Finding the right pressure for a chosen mean nearest-neighbour distance in ZrPt3Si3Ge (Pm)

At which pressure does the mean nearest-neighbour distance of ZrPt3Si3Ge (Pm) reach 2.466 Å, within 0.002 Å? Calculations with PBEsol in Quantum ESPRESSO can answer this. Runs were possible at a fixed set of settings only. These were 0, 4, 8 and 12 GPa.

We start at 0 GPa. The result is 2.480 Å. The current value is too high. Here the physics helps, since pressure usually brings the atoms closer together. The next setting is therefore 4 GPa. It gives 2.471 Å. A linear estimate from the last two results points to about 6.2 GPa. We run the closest setting, 8 GPa, and get 2.463 Å. No setting hits the target. 4 GPa and 8 GPa sit next to each other, and their results bracket 2.466 Å. Both miss by more than the tolerance allows. 8 GPa comes closest, at 2.463 Å. Drawing a straight line between them puts the target near 6.5 GPa.